We search 9 crystals of two elements for one with an elastic constant C44 of 97 GPa, allowing 4 GPa either way. Each candidate is calculated on its own, with PET-MAD-S 1.6 in UPET 0.3.1.

Each candidate's volume per atom is known from earlier calculations, as shown in this table:

```
candidate	structure	volume per atom (Å³)
TlBr	rock salt	37.21
Sr3In	Fm-3m	39.39
Si5Pb3	P3m1	26.77
Ta3W5	Im-3m	16.62
NbAl3	I4/mmm	15.76
ZnPt	P4/mmm	14.16
TiNb3	P4/mmm	17.93
Si2Sn	P-3m1	24.79
CdBi2	I4_122	35.20
```

For crystals of two elements, a larger volume per atom mostly goes with a lower elastic constant C44, as earlier results show. That helps us decide which candidate to try.

We start with TlBr. Its elastic constant C44 comes out as 1 GPa. That is too low, so next we try a crystal with a smaller volume per atom: ZnPt, whose volume per atom is 14.16 Å³. It gives 95 GPa. This crystal matches the target of 97 GPa, so we are done after two runs.